**Which pressure gives AlFeO3 (R32) the right lattice parameter a**

Here we're looking for the pressure that gives AlFeO3 (R32) a lattice parameter a of 4.872 Å, within 0.002 Å. The calculations are done with PBEsol in the unnamed plane-wave code. Keep in mind that the choices are 0, 2, 4 and 6 GPa. We can't do a run at any other setting.

We start at 6 GPa and get 4.843 Å. The value so far is too low, and we know that pressure usually shortens the lattice parameters. That points us to 4 GPa, which gives 4.857 Å. A straight line through the last two runs hits the target at about 1.9 GPa. The nearest setting we can use is 2 GPa, which gives 4.871 Å. This result meets the target within the tolerance, and with three runs made, we're finished.